**Selection of a crystal by density from crystals of space group R32**

Which of 13 crystals of space group R32 had a density of 5.60 g/cm³, to within 0.20 g/cm³, was determined by calculating one candidate at a time with PBEsol in VASP.

Each candidate was listed with its mean atomic mass, which was known beforehand.

```
candidate    mean atomic mass (u)
SrHfAl2O6                   41.61
Al5Mo                       38.48
Mo3As2P                     78.11
Zr3Mo3Si2                   77.21
Ta2CuHgO6                   72.20
YScO3                       36.37
LaScO3                      46.37
GaCu3O3                     44.05
LiAgBi2O6                   62.88
AlFeO3                      26.16
Ag5As                      102.38
Mg3Zn3Se4O2                 51.41
ScAl2InO6                   30.97
```

The choice of candidates followed earlier results for crystals of space group R32, in which a higher mean atomic mass mostly came with a higher density.

The first candidate, Mo3As2P, gave a density of 8.49 g/cm³.

The value lay above the target. LaScO3, with a lower mean atomic mass of 46.37 u, was calculated next and gave 5.46 g/cm³.

This crystal was the one sought, and no further candidates were examined.